Which of 9 yttrium vacancies reaches a defect formation energy of 6.17 eV, within 0.30 eV? We answer this with PBE in Quantum ESPRESSO, calculating one candidate at a time. The following table lists the maximum shift of a host atom for each candidate, taken from earlier calculations.

| candidate | crystal structure | defect | max. shift of a host atom (Å) |
|---|---|---|---|
| Na3CaYSe4 | P-43m | Y vacancy, cell of 35 atoms | 0.692 |
| YSc3Al2N6 | P3m1 | Y vacancy, cell of 47 atoms | 0.108 |
| LaYO3 | P3m1 | Y vacancy (site 2 of 3), cell of 44 atoms | 0.986 |
| YSc2AlN4 | P2 | Y vacancy (site 1 of 2), cell of 31 atoms | 0.228 |
| YB2 | P6/mmm | Y vacancy, cell of 23 atoms | 0.037 |
| YTaO4 | P2/c | Y vacancy, cell of 23 atoms | 0.291 |
| Y3C2I | P-3m1 | Y vacancy (6-fold site), cell of 23 atoms | 0.128 |
| YPdSb | half-Heusler | Y vacancy, cell of 23 atoms | 0.044 |
| YSc2N3 | C2/m | Y vacancy, cell of 23 atoms | 0.131 |

Among yttrium vacancies, a larger maximum shift of a host atom mostly goes with a higher defect formation energy, according to earlier results. The search uses this to pick candidates. We start with the Y vacancy in YTaO4, whose defect formation energy comes out as 14.20 eV. Since the value is too high, we move to a smaller maximum shift of a host atom and calculate the Y vacancy in YPdSb (0.044 Å), which yields 4.15 eV. From a straight line through the last two points, the target lies at a maximum shift of a host atom near 0.094 Å. The nearest remaining crystal, the Y vacancy in YSc3Al2N6 at 0.108 Å, returns 6.95 eV. The results so far and the search rule suggest that the wanted crystal should have a maximum shift of a host atom between 0.044 Å and 0.108 Å. No untried candidate falls in this range, so the search stops here. Across three runs, the closest value is 6.95 eV, for the Y vacancy in YSc3Al2N6.